# Determining the thickness of a film with (110) faces that yields a target minimum direct gap in MgO (rock salt)

The aim is to determine the thickness of a film with (110) faces at which the minimum direct gap of MgO (rock salt) reaches 2.10 eV to within 0.01 eV. The question is addressed through calculations with PBE in GPAW 26.7.0. Runs were possible at 6, 9, 12 and 15 Å only, and the discussion below is confined to these settings.

At 15 Å, the initial calculation yields a value of 2.13 eV. With the initial run placed at the end of the range and its result lying above the target, every remaining candidate setting lies on a single side. Of these, 9 Å is taken next, and it gives 2.04 eV. With the target bracketed by the runs at 9 Å and 15 Å, the next setting, 12 Å, is taken from between them. It yields 2.10 eV. The result agrees with the target of 2.10 eV to within the tolerance, so no further runs are required.